# Locating the pressure at which B6P (R-3m) reaches a target lattice parameter c

The aim is to find the pressure that brings the lattice parameter c of B6P (R-3m) to 11.742 Å, within 0.020 Å. We answer this with PBEsol in GPAW 26.7.0. The available settings are limited to 0, 5, 10 and 15 GPa.

A first run at 0 GPa gives a value of 11.783 Å. So far the result is too high. From physics, pressure usually shortens the lattice parameters. This points to 5 GPa, and the run gives 11.675 Å. None of the available settings gives a result within the tolerance. The results for the neighbours 0 GPa and 5 GPa enclose the target of 11.742 Å, and 0 GPa lies nearest with 11.783 Å. Interpolating linearly between them gives roughly 1.9 GPa for the target.